The maximum zone-centre phonon frequency without LO shift of ZnHgS2 (P3m1) as a function of biaxial strain in the (0001) plane: work so far

The question for ZnHgS2 (P3m1) is at which biaxial strain in the (0001) plane its maximum zone-centre phonon frequency without LO shift reaches 353 cm⁻¹, within 1 cm⁻¹. We answer it with LDA calculations in SIESTA. We can run the calculation at -3.6, -2.4, -1.2 and 0 %, but not at settings between these values.

The search begins at −2.4 %, with a result of 355 cm⁻¹. This is too high. A single run says nothing about which way the value moves, so we tried 0 % as well and got 346 cm⁻¹. Since the results at −2.4 % and 0 % bracket the target, we chose −1.2 %, which lies between them, and obtained 350 cm⁻¹. Settings −2.4 % and −1.2 % sit next to each other and their results enclose the target of 353 cm⁻¹. Neither is close enough to count. The nearer one is −2.4 %, which gave 355 cm⁻¹. Drawing a straight line between the two results, the target would be met at roughly −1.9 %.